### Finding the pressure that gives ZrPbN2 (P3m1) a chosen lattice parameter c

The aim here is to find the pressure at which ZrPbN2 (P3m1) has a lattice parameter c of 6.872 Å, within 0.030 Å. The lattice parameter c was calculated with r2SCAN+rVV10 in the unnamed plane-wave code. Runs could be performed only at 0, 1.5, 3, 4.5 and 6 GPa.

Starting at 0 GPa, we obtain 7.434 Å. At this point the value is too high. It is known that pressure usually shortens the lattice parameters. Following this, we chose 1.5 GPa, which gives 7.201 Å. The linear estimate based on the last two runs is about 3.6 GPa. At 3 GPa, the nearest setting available, the result is 7.062 Å.

A straight line through the last two runs reaches the target at about 5.1 GPa. The nearest available setting is 4.5 GPa, which gives 6.961 Å. Fitting a straight line to the last two points gives an estimate of about 5.8 GPa. The next run is at the nearest available setting, 6 GPa, and gives 6.881 Å. With this, the target of 6.872 Å is met within the tolerance, and the search is finished after five runs.